## Search for a wanted density among crystals of two elements

The goal is a density of 6.607 g/cm³, within 0.300 g/cm³, and the candidates are 9 crystals of two elements. Calculations with LDA in the unnamed code are done for one candidate at a time. Each candidate's mean atomic mass is already available and is shown in the table below.

```
candidate           mean atomic mass (u)
AgPt3 (Cu3Au type)                 173.3
WP (Pnma)                          107.4
SnSe (Pnma)                         98.8
CsBr (rock salt)                   106.4
In2Bi (P-6m2)                      146.2
LaSi2 (I4_1/amd)                    65.0
Al2Cu (I4/mcm)                      39.2
SnO (P4/nmm)                        67.4
PbTe (rock salt)                   167.4
```

Since earlier results for crystals of two elements mostly pair a higher mean atomic mass with a higher density, the mean atomic mass of each candidate serves as a guide to its density. Starting with LaSi2, the calculated density is 5.243 g/cm³. This is too low, so the next candidate has a higher mean atomic mass: SnO, whose mean atomic mass is 67.4 u. It gives 6.774 g/cm³. That value is close enough to 6.607 g/cm³, so this crystal is the one sought, found after two runs.